### A search among films that contain silicon for a prescribed ionisation energy

Which of 9 films that contain silicon has an ionisation energy of 4.69 eV (tolerance 0.10 eV)? Candidates are evaluated sequentially with LDA in CP2K. Crystal structures were relaxed beforehand with PBE. Earlier calculations give the band gap of each candidate:

| candidate | crystal structure | film | band gap (eV) |
|---|---|---|---|
| Si3GeC2(100) | Imm2 | 6.5 Å | 0.3 |
| SiSn(11-20) | P3m1 | 4.3 Å, H-capped | 1.9 |
| SiO2(010) | Pna2_1 | 14.2 Å | 4.3 |
| SiGe2C3(010) | Cm | 9.6 Å | 0.2 |
| Y2Si2O7(110) | C2/m | 5.4 Å | 3.5 |
| Mg2SiSnN4(100) | I-4 | 4.7 Å | 0.6 |
| Si3SnC4(11-20) | P3m1 | 8.1 Å | 0.2 |
| SnSiO4(110) | I4_1/amd | 9.3 Å | 1.5 |
| Si2Ge(001) | C2/m | 22.5 Å, H-capped | 0.5 |

Among films that contain silicon, previous calculations indicate that those with a larger band gap mostly have a higher ionisation energy, which is used to select the next candidate.

For Si2Ge(001), the first candidate, the calculated ionisation energy is 4.16 eV. The value falls short of the target. Mg2SiSnN4(100), whose band gap is larger at 0.6 eV, is calculated next. It gives 4.75 eV. With this result, the crystal matching the target of 4.69 eV is found.